For B6O (R-3m), the strain along [1-100] under uniaxial stress is varied until the uniaxial stress reaches −7.99 GPa within 0.80 GPa. Each run is a PET-MAD-S 1.6+D3(BJ) calculation in UPET. The data set covers -1.6, -0.8, +0.8 and +1.6 % and no intermediate settings.

Starting at −0.8 % gives a value of −3.95 GPa. It is known that more stretching needs more tensile stress. With the current value too high, the next setting is −1.6 %, and it gives −8.18 GPa. That result is close enough to −7.99 GPa, and the search stops after two runs. The value of −7.99 GPa itself would fall at about −1.564 %, by interpolation between the runs.